The question here is the biaxial strain in its plane at which Tl4O3 (single layer) attains a film height of 7.71 Å, within 0.02 Å, and it is answered by calculations with PET-MAD-S 1.6 in UPET. Runs could be performed at -2, -1, 0, +1 and +2 % and at no other settings.

Starting at 0 %, the value obtained is 7.43 Å.
The value falls short of the target, and with only one run the direction is unknown. A second run at +1 % gives 7.39 Å.
On the opposite side, at −1 %, the value becomes 7.52 Å, the previous step having gone the wrong way.
The last step went the right way but not far enough, so the next run is at −2 %, further on. It gives 7.70 Å.
That result is within the tolerance, and no further runs were needed.